Which of 12 crystals that contain palladium comes to a Fermi velocity of 8.115 ×10⁵ m/s, within 0.300 ×10⁵ m/s? Calculations with WC in Elk 10.4.9, made one candidate at a time, answer this. The geometry of each crystal comes from a prior relaxation with PBEsol. The mean atomic mass of each candidate is already known and is listed below.

| candidate | mean atomic mass (u) |
|---|---|
| TiPd3 (Cu3Au type) | 92 |
| NiPd2Sn (P4/mmm) | 98 |
| Li2AlPd (F-43m) | 37 |
| Li2InPd (F-43m) | 59 |
| MgPd (P4/mmm) | 65 |
| PdIrSi2 (Pmm2) | 89 |
| Li2PdSb (F-43m) | 61 |
| Pd3Pb (Cu3Au type) | 132 |
| FePd (P4/mmm) | 81 |
| NiPdSi (half-Heusler) | 64 |
| Li2GaPd (F-43m) | 48 |
| CuPd (CsCl type) | 85 |

For crystals that contain palladium, earlier results indicate that the Fermi velocity is mostly lower where the mean atomic mass is higher. I chose the candidates accordingly.

I began with NiPd2Sn, which gave 1.749 ×10⁵ m/s. With the result too low, a lower mean atomic mass was called for, and Li2AlPd (37 u) came next, giving 8.558 ×10⁵ m/s. A straight line through the last two results put the target at a mean atomic mass of about 41 u. Of the remaining candidates, Li2GaPd came nearest (48 u) and gave 8.654 ×10⁵ m/s. With Li2GaPd, the value moved away from the target instead of toward it, so the mean atomic mass cannot be the only factor. With the result too high, a higher mean atomic mass was called for, and Li2InPd (59 u) came next, giving 8.933 ×10⁵ m/s. Contrary to the rule, Li2InPd took the value further from the target, which shows that the mean atomic mass alone does not decide. As the result was above the target, the next candidate needed a higher mean atomic mass. MgPd, with 65 u, gave 8.308 ×10⁵ m/s. Its value matches the target of 8.115 ×10⁵ m/s within the tolerance, so this is the crystal I was looking for.